Our goal is a crystal with an effective hole mass of 0.825 mₑ, within 0.050 mₑ, among 17 crystals of space group C2/m. With rev-vdW-DF2 in VASP 6.6.1, we calculate one candidate at a time until we find one.

From earlier calculations we know the minimum direct gap of each candidate, and these values are collected in the table that follows.

| candidate | minimum direct gap (eV) |
|---|---|
| B2PN | 1.092 |
| B2SbN3 | 0.661 |
| W2TeS3 | 1.287 |
| GePSe3 | 0.830 |
| PtSnSe3S | 0.760 |
| Sn3Se4S2 | 0.660 |
| BiCl | 0.457 |
| As2Se3 | 0.560 |
| Zn3Bi2S2Cl8 | 2.755 |
| AlCl3 | 5.102 |
| ZrHf4S10 | 0.888 |
| Ga2SeS | 0.938 |
| Zr2TiS6 | 0.418 |
| MnSbS3 | 0.572 |
| WMoSe4 | 1.230 |
| MgGeO2 | 2.653 |
| GaB3N4 | 1.841 |

Earlier results for crystals of space group C2/m show that those with a larger minimum direct gap mostly have a larger effective hole mass, and we use this to guide the choice of candidates. Our first choice is Zn3Bi2S2Cl8. Its effective hole mass is 1.530 mₑ. Too high. A crystal with a smaller minimum direct gap should bring us closer, so we try ZrHf4S10 with 0.888 eV, which gives 0.708 mₑ. A straight line through the last two results puts the target at a minimum direct gap of about 1.154 eV. Of the candidates left, B2PN is closest, at 1.092 eV. It gives 0.522 mₑ. Against our expectation, the result for B2PN moved away from the target, a reminder that the minimum direct gap is only a rough guide. The search continues. Because the value is below the target, we look for a larger minimum direct gap and take W2TeS3 (1.287 eV). Its result is 0.859 mₑ. The search among the crystals is complete, since this one meets the target of 0.825 mₑ.